Finding a crystal with a chosen density among crystals of three elements

The question is which of 15 crystals of three elements has a density of 14.5 g/cm³, to within 0.2 g/cm³. To answer it, we calculate the density candidate by candidate, using MACE-MPA-0 in MACE 0.3.16.

Before we start, the table shows the known mean atomic mass of every candidate.

```
candidate	structure	mean atomic mass (u)
MnFeTe2	P-3m1	91.50
Si5GeSn2	Cmm2	56.31
Li2Si2O5	I4_1/a	16.67
VMoAs2	P-3m1	74.18
V6NiSi	P-4m2	49.05
Zr4NbN5	I4/mmm	52.78
MnAsS	Pnma	53.97
Hf2Ta3N5	Amm2	96.99
CoNi2Pd	R3m	70.68
SrGeN2	P4/nmm	47.07
Zr3HfO8	Amm2	48.35
CoRuSi4	C2/m	45.39
Cr3AlN	Pm-3m	39.40
HfV2Co2	I4/mmm	79.65
BaScGa8	C2/m	74.01
```

For crystals of three elements, a higher mean atomic mass mostly goes with a higher density, as earlier results show. That helps us decide which candidate to try. First we calculate MnAsS and get a density of 4.3 g/cm³. We are below the target, which points to a higher mean atomic mass. The next candidate is Hf2Ta3N5, with a mean atomic mass of 96.99 u, and it gives 14.4 g/cm³. This is the one we were after, with the target of 14.5 g/cm³ met, and the search ends after two runs.